# In search of the right pressure: the volume per atom of LiHf2BiO6 (I-42m)

The aim here is to find the pressure at which LiHf2BiO6 (I-42m) attains a volume per atom of 12.5 Å³, to within 0.1 Å³. The answer comes from calculations with CHGNet 0.3.0, run in the chgnet package. Calculations are available only at the following settings: 0, 4, 8 and 16 GPa.

The first run, at 0 GPa, gives 13.2 Å³. It is well established that pressure lowers the volume per atom. As the current result was too high, the setting 8 GPa was the sensible next choice, and it returned 12.5 Å³. This meets the target within the tolerance, and two runs were needed in all.